Screening oxygen-doped crystals that contain nitrogen for a set value of change in volume per atom

Using PBEsol in Quantum ESPRESSO, we calculate the change in volume per atom of 12 oxygen-doped crystals that contain nitrogen one by one until one reaches 0.7 % within 0.1 %. Earlier calculations have already provided the distance to the site's neighbours of every candidate:

```
candidate,crystal structure,defect,mean distance to neighbours (Å)
GaInN2,R3m,"O-doped, cell of 28 atoms",2.1186
YSc2N3,P2/m,"O-doped, cell of 24 atoms",2.3324
NbN,WC type,"O-doped, cell of 36 atoms",2.2362
Zr3CN2,C2/m,"O-doped, cell of 24 atoms",2.3474
Al2GaN3,I4/mmm,"O-doped, cell of 30 atoms",2.1270
AlGa5N6,Cm,"O-doped, cell of 36 atoms",2.0071
AlBPN,R3m,"O-doped, cell of 28 atoms",1.7386
Sc2InN3,P-3m1,"O-doped, cell of 24 atoms",2.3141
YSc2InN4,Pmmm,"O-doped, cell of 32 atoms",2.3556
AlIn3N4,R3m,"O-doped, cell of 32 atoms",2.1854
AlIn5N6,P3m1,"O-doped, cell of 36 atoms",2.2018
Sc5AlN6,P2/m,"O-doped, cell of 24 atoms",2.2410
```

The choice is guided by earlier results for oxygen-doped crystals that contain nitrogen: there, a larger distance to the site's neighbours mostly means a smaller change in volume per atom.

1. We start with O-doped NbN. Its change in volume per atom comes out as 0.1 %.
2. The value falls short, so we choose a smaller distance to the site's neighbours. O-doped GaInN2, with 2.1186 Å, gives 0.7 %.

This crystal fits the target within tolerance, so the search stops here.